Which of the crystals of space group P4/mmm that contain tin has the wanted elastic constant C12

Goal: which of 9 crystals of space group P4/mmm that contain tin has an elastic constant C12 of 135 GPa, within 5 GPa? Elastic constant C12 calculated one candidate at a time, with PET-OMat-S in UPET 0.3.1. Each candidate already has a calculated formation energy. The values are below.

| candidate | formation energy (eV/atom) |
|---|---|
| SnPbTe2 | −0.35 |
| Ti2SnBrN3 | −0.65 |
| Ca2SnPCl3 | −1.64 |
| Co6GeSnC2 | 0.00 |
| ZnRu2Sn | 0.03 |
| HgSnTeS | −0.11 |
| In2AgSn | 0.01 |
| Zn2Ru4GeSn | −0.01 |
| Zr2Fe4SnC | 0.39 |

Earlier results on crystals of space group P4/mmm that contain tin: formation energy and elastic constant C12 mostly rise together. A higher formation energy usually means a higher elastic constant C12. This guides which candidate to try. Began with Co6GeSnC2, which gives 152 GPa. Over target, so lower formation energy next. Candidate HgSnTeS, formation energy −0.11 eV/atom. Result: 37 GPa. Under target, so higher formation energy next. Candidate Zn2Ru4GeSn, formation energy −0.01 eV/atom. Result: 137 GPa. This crystal is the one we wanted. Search done after three runs.